# Finding the strain along [100] under uniaxial stress that gives NaLuC4 (Cm) the right minimum direct gap

The aim here is to find the strain along [100] under uniaxial stress at which the minimum direct gap of NaLuC4 (Cm) reaches 2.899 eV, within 0.010 eV. Calculations with PBE in GPAW provide the answer. The crystal structures used here had previously been brought to equilibrium with PBEsol. Because runs can only be performed at -2, -1, 0, +1 and +2 %, the question comes down to choosing among these settings.

Starting at 0 %, the calculation returns 2.956 eV.

That is too high, but a single run does not reveal which way to go, so a second run follows at -1 %. It gives 2.901 eV. With that, the target of 2.899 eV is met within the tolerance, and two runs turned out to be enough.